# Screening crystals that contain phosphorus for a target band gap

This entry records a search among 12 crystals that contain phosphorus for one with a band gap of 3.87 eV, within 0.20 eV. Candidates are calculated one after another with PBE, using Quantum ESPRESSO.

The mean atomic mass of each candidate is already known and is listed below.

```json
[
  {"candidate": "K4BeAsP (R3m)", "mean atomic mass (u)": 39},
  {"candidate": "Ni2PI (Cm)", "mean atomic mass (u)": 69},
  {"candidate": "Ta2PN2Cl (Pc)", "mean atomic mass (u)": 76},
  {"candidate": "YPO4 (I4_1/amd)", "mean atomic mass (u)": 31},
  {"candidate": "LaPbP (P-6m2)", "mean atomic mass (u)": 126},
  {"candidate": "Li3PO4 (Pnma)", "mean atomic mass (u)": 14},
  {"candidate": "Cr2BiPO6 (R3)", "mean atomic mass (u)": 44},
  {"candidate": "AlGaIn2P4 (Pm)", "mean atomic mass (u)": 56},
  {"candidate": "In3SbAsP (P3m1)", "mean atomic mass (u)": 95},
  {"candidate": "AlGaIn4As2P4 (Cm)", "mean atomic mass (u)": 69},
  {"candidate": "GaIn3As3P (Amm2)", "mean atomic mass (u)": 84},
  {"candidate": "Al2GaB3P3N3 (P31m)", "mean atomic mass (u)": 24}
]
```

Among crystals that contain phosphorus, a higher mean atomic mass has mostly gone with a smaller band gap in earlier results. The search uses this to pick the next candidate.

The first candidate is GaIn3As3P, with a band gap of 0.00 eV. Too low, so YPO4 is chosen next for its lower mean atomic mass of 31 u. Its result is 5.90 eV. A straight line through the last two results puts the target at a mean atomic mass of about 49 u. Of the candidates left, Cr2BiPO6 comes nearest (44 u), and it gives 0.35 eV. On a linear estimate, the target corresponds to a mean atomic mass near 36 u. Among the remaining crystals K4BeAsP is closest, at 39 u, and its result is 1.01 eV. The search ended without a match. Going by the results so far and the rule that guided the search, the wanted crystal should have a mean atomic mass between 31 u and 39 u, but none of the untried candidates falls within that range. The closest result was that of YPO4, at 5.90 eV.